Calculations with GLLB-SC in GPAW 26.7.0 are made, candidate by candidate, to find which of 9 crystals of space group C2/m reaches a minimum direct gap of 5.968 eV within 0.200 eV. The crystal structures had been relaxed beforehand with r2SCAN.

The table below lists the known mean atomic mass of each candidate.

<table>
<tr><th>candidate</th><th>mean atomic mass (u)</th></tr>
<tr><td>CdSnO3</td><td>55.8</td></tr>
<tr><td>Ge3SnO8</td><td>38.7</td></tr>
<tr><td>SiGe3</td><td>61.5</td></tr>
<tr><td>YAl3O6</td><td>26.6</td></tr>
<tr><td>Mg2HgC3N6</td><td>30.8</td></tr>
<tr><td>Ba4NbInO8</td><td>63.2</td></tr>
<tr><td>MgZnSiO4</td><td>26.0</td></tr>
<tr><td>ZnH8Br2N4</td><td>19.3</td></tr>
<tr><td>Na3In2CoO6</td><td>37.8</td></tr>
</table>

Among crystals of space group C2/m, a higher mean atomic mass has mostly gone with a smaller minimum direct gap in earlier results. The choice of candidate is guided by this.

Calculation of the first candidate, Ge3SnO8, yields 3.219 eV. As the last value lies below the target, ZnH8Br2N4, with a lower mean atomic mass of 19.3 u, follows. It yields 7.349 eV. The last two results, joined by a straight line, point to a mean atomic mass of about 25.8 u. The candidate MgZnSiO4, with 26.0 u, lies closest and gives 6.023 eV. This result is close enough to 5.968 eV, and the crystal is taken as the one sought. In total, three runs were made.